We want to find the pressure at which LiCl (rock salt) has a width of the top valence band of 1.53 eV, give or take 0.03 eV. To find it, we run PBE calculations in the unnamed plane-wave code. The available settings are limited to -2, -1, 0, 0.3, 0.7, 1.5, 3, 5, 7.5 and 10 GPa.

The first run, at -2 GPa, gives 0.95 eV. The first run already used a setting at one end of the range, and its result came out too low. That leaves only the settings on one side, so the next run uses 1.5 GPa, which gives 1.16 eV.

The last two runs, joined by a straight line, put the target at roughly 7.67 GPa. At 7.5 GPa, the closest setting to that, the result is 1.42 eV. Drawing a straight line through the last two results, we expect the target near 10.04 GPa. We take the closest available setting, 10 GPa, and get 1.52 eV. This lies within the tolerance around the target of 1.53 eV, and the search stops after four runs.